Target lattice parameter a for Sc2InN3 (Immm): search over the pressure

This page records a search for the pressure that gives Sc2InN3 (Immm) a lattice parameter a of 3.202 Å, within 0.002 Å. All runs were made with PET-MAD-S 1.6 in UPET. No settings other than 0, 2, 4 and 6 GPa are accessible for the runs.

A first run at 0 GPa gives 3.223 Å.

It is known that pressure usually shortens the lattice parameters. With the current value too high, the search was therefore moved to 4 GPa, which gave 3.202 Å.

With this, the target of 3.202 Å is met within the tolerance, and the search is ended.